The search covers 12 crystals of space group C222. Target: an effective electron mass of 0.370 mₑ, within 0.040 mₑ. Each candidate is calculated in turn, with r2SCAN in GPAW 26.7.0. Known values of the band gap, from earlier calculations, are as follows:

```
candidate     band gap (eV)
Hf3TiO8                3.50
Zr2HfSiO8              3.93
Al4Cu2AsPSe4           1.22
Zr2HfTiO8              3.44
ZnBe2F6                6.65
Zr2HfSnO8              4.71
ZnBe2Cl6               5.50
GeC2O6                 5.06
Ge2SnO6                3.25
ZnBe2Br6               4.25
AlGa5As6               1.25
AlGa5Sb6               0.65
```

Among crystals of space group C222, a larger band gap mostly goes with a larger effective electron mass. Earlier results show this. The choice of candidate follows it.

The opening candidate, GeC2O6, yields 0.694 mₑ.

That is too high. The next candidate has a smaller band gap: Zr2HfTiO8, at 3.44 eV. It gives 0.950 mₑ.

The result for Zr2HfTiO8 moved away from the target. This goes against the rule of thumb. The band gap alone does not decide the outcome. Since the value was too high, AlGa5Sb6 was calculated next, as its band gap of 0.65 eV was smaller. The result was 0.039 mₑ.

Fitting a straight line to the last two points gives a band gap of about 1.66 eV. AlGa5As6, at 1.25 eV, is the nearest match left. It yields 0.070 mₑ.

The value lies below the target. A candidate with a larger band gap is needed. Ge2SnO6, at 3.25 eV, gives 0.396 mₑ.

This is the crystal sought. The search ends.